Setting the in-plane stress of Sr3HfTi2O9 (P4/mmm) by biaxial strain in the (110) plane

Calculations with MACE-MPA-0+D3(BJ) in MACE are used to locate the biaxial strain in the (110) plane at which the in-plane stress of Sr3HfTi2O9 (P4/mmm) equals -6.1 GPa to within 0.6 GPa. Runs are available only at -1.6, -0.8, +0.8 and +1.6 %.

We begin at +0.8 % and obtain 2.7 GPa. Because more stretching needs more tensile stress, a value that is too high calls for a move toward -0.8 %. That run gives -2.9 GPa.

A straight line through the last two runs reaches the target at about -1.71 %. The nearest available setting, -1.6 %, gives -6.1 GPa. The value falls inside the tolerance, and the search ends here.

For reference, the runs are listed below in the order performed.

```
strain (%)  in-plane stress (GPa)
0.8                           2.7
-0.8                         -2.9
-1.6                         -6.1
```